For Al2O3 (R-3c), the share of Al replaced by In is adjusted until the calculated volume per atom lies within 0.200 Å³ of 8.535 Å³. All runs use PBEsol in the unnamed code. Runs can be performed at 0, 25, 50, 75 and 100 %, and at no other setting.

At 50 % the calculation yields 10.204 Å³. Result above target, direction unknown. Second run at 0 %: 8.562 Å³. The result lies within the tolerance, so the search ends here.